**Searching crystals of three elements for a crystal with the wanted band gap**

I search 15 crystals of three elements for a band gap of 1.4 eV, within 0.1 eV. Each candidate gets its own PBEsol calculation in GPAW. These values use structures that I first relax with LDA. The mean atomic mass is known for all candidates, as listed below.

```
candidate	structure	mean atomic mass (u)
AlIn3Sb4	Amm2	107.3
Cd2SeS	P3m1	84.0
Ga3AlAs4	P-4m2	67.0
ZrSiO4	Cmmm	30.6
GaAlSb2	P3m1	85.1
MgCuAg	Imma	65.2
VWO4	Cmmm	49.8
TiSiO4	P-6m2	23.3
CoNi2Ru	C2/m	69.3
InAu2As	Pmn2_1	145.9
Ni3PtGe4	Pmc2_1	82.7
SiGeO4	Cmmm	27.5
NbCrN2	R-3m	43.2
Mg5ZnO6	P-3m1	23.6
LiGe3P3	Pmc2_1	45.4
```

I let earlier results for crystals of three elements guide the choice. In those, the band gap is mostly smaller where the mean atomic mass is higher.

The first candidate is Cd2SeS, with a band gap of 0.6 eV. Too low, so I move to a lower mean atomic mass. MgCuAg has 65.2 u and comes out at 0.0 eV. The result for MgCuAg moves away from the target, against the rule of thumb, so the mean atomic mass is not all that counts. Since the result lies below the target, I pick ZrSiO4, whose mean atomic mass is lower at 30.6 u. It gives 1.4 eV. That is within the tolerance, so this is the crystal the search was for.